Finding a crystal with a wanted minimum optical phonon frequency among crystals that contain boron

The task is to find which of 10 crystals that contain boron comes to a minimum optical phonon frequency of 119.27 cm⁻¹, allowing 7.00 cm⁻¹. The candidates are calculated with r2SCAN in GPAW 26.7.0, one at a time. The table below lists the volume per atom of each candidate, taken from earlier calculations.

\begin{tabular}{lrr}
\hline
candidate & structure & volume per atom (Å³) \\
\hline
AlB3As4 & P-43m & 16.0 \\
B3AsP2 & I-4m2 & 12.3 \\
LaB6 & Pm-3m & 10.2 \\
NbB2 & P6/mmm & 9.2 \\
AlB3Sb4 & Amm2 & 20.8 \\
AlB2 & P6/mmm & 8.5 \\
BaB6 & Pm-3m & 11.1 \\
FeB2 & Pnma & 7.1 \\
LaB2 & I4/mmm & 19.4 \\
BP & wurtzite & 11.7 \\
\hline
\end{tabular}

Among crystals that contain boron, the minimum optical phonon frequency has mostly been found to decrease as the volume per atom becomes larger in earlier results, so this helped decide which candidate to try next.

AlB2 is calculated first, with a result of 302.82 cm⁻¹. The value is too high. The next choice is therefore LaB2, which has a larger volume per atom of 19.4 Å³, and its result is 120.40 cm⁻¹. This result is close enough to the target of 119.27 cm⁻¹, so the search ends with this crystal after two runs.